Calculations with PBE in CP2K are used to find the biaxial strain in its plane that brings the electron affinity of AuBr (single layer) to 3.378 eV, within 0.006 eV. Calculations can be done at -1, 0, +1 and +2 % and at no other setting.

At +1 %, the first run gives 3.339 eV. The result falls short of the target, and a single run gives no direction. A second run at -1 % yields 3.426 eV. A straight line through the last two runs reaches the target at about +0.1 %. The nearest setting available is 0 %, which gives 3.380 eV. This is within the tolerance, and the search ends.

The table below lists every run described above, in the order in which it was made.

| strain (%) | electron affinity (eV) |
|---|---|
| 1 | 3.339 |
| -1 | 3.426 |
| 0 | 3.380 |